**Finding the pressure at which Hf3NbC4 (Pm-3m) attains a chosen mean nearest-neighbour distance**

Using r2SCAN in the unnamed code, I searched for the pressure at which the calculated mean nearest-neighbour distance of Hf3NbC4 (Pm-3m) equals 2.26 Å to within 0.01 Å. Calculations can be carried out only at the following settings: 0, 4, 8 and 16 GPa.

I began at 0 GPa and obtained 2.30 Å. The value obtained so far was too high. Since pressure usually brings the atoms closer together, I chose 8 GPa as the next setting, which gave 2.28 Å. A linear estimate from the last two runs places the target near 16.0 GPa. I therefore ran at 16 GPa, the closest setting available, and obtained 2.26 Å. This is close enough to 2.26 Å to fall within the tolerance, so no further runs were needed.